Finding a target minimum direct gap among crystals that contain oxygen

The task: among 9 crystals that contain oxygen, find one with a minimum direct gap of 2.506 eV, within 0.100 eV. Each candidate is calculated in turn with r2SCANh in the unnamed plane-wave code. Before these calculations, the crystal structures had been relaxed with another method, r2SCAN. Each candidate comes with a known mean atomic mass:

| candidate | mean atomic mass (u) |
|---|---|
| TaVO5 (P2_1/m) | 44.56 |
| Bi4AsIO4 (C2/m) | 110.17 |
| SrHfO3 (Pnma) | 62.82 |
| Y2HfGeO7 (Cm) | 49.18 |
| Ba2HfTiO6 (P4/mmm) | 59.70 |
| Pb3O4 (Pbam) | 97.94 |
| TiO2 (rutile) | 26.62 |
| MgTiO3 (R3c) | 24.03 |
| Zr2SiGeO8 (I-4m2) | 34.26 |

Among crystals that contain oxygen, a higher mean atomic mass mostly goes with a smaller minimum direct gap. Earlier results show this. We use it to pick the next candidate.

The search begins with Y2HfGeO7. It gives 3.774 eV. The value is above the target. Next is SrHfO3, with a higher mean atomic mass of 62.82 u. It gives 5.657 eV. SrHfO3 did not follow the trend. Its result lies further from the target. Clearly mean atomic mass is only part of the picture. The search goes on. To lower the result, the next crystal has a higher mean atomic mass: Bi4AsIO4, at 110.17 u. Its calculation gives 1.077 eV. The linear estimate is a mean atomic mass of about 95.40 u. Nearest among the rest is Pb3O4, with 97.94 u. Its result is 2.539 eV. It meets the tolerance. This crystal is the answer, found after four runs.